Our question: which of 12 crystals that contain aluminium has a minimum direct gap of 5.460 eV, within 0.200 eV? We calculate the minimum direct gap for one candidate at a time, with r2SCAN+D4 in the unnamed plane-wave code. Each candidate's mean atomic mass is known in advance. The table gives it:

| candidate | structure | mean atomic mass (u) |
|---|---|---|
| AlAuS2 | P6_3/mmc | 72.02 |
| Al2BN3 | Cmc2_1 | 17.80 |
| AlCl3 | C2/m | 33.33 |
| AlP | wurtzite | 28.98 |
| AlAs | zinc blende | 50.95 |
| InAlN2 | R-3m | 42.45 |
| GaAlAs2 | P-4m2 | 61.64 |
| Zn2AlInO5 | P6_3/mmc | 39.17 |
| Al4SbAs3 | Cm | 56.81 |
| Ga3AlN4 | C2/m | 36.52 |
| Al4Te2SeS | P3m1 | 59.27 |
| GaAlP2 | P3m1 | 39.66 |

We can use a trend seen in crystals that contain aluminium. Those with a higher mean atomic mass mostly have a smaller minimum direct gap.

Our first calculation is for InAlN2. It gives 3.000 eV. Since the value is too low, a crystal with a lower mean atomic mass is chosen next. This is Al2BN3, with 17.80 u, and it gives 5.492 eV. This crystal meets the target, 5.460 eV, and we stop after two runs.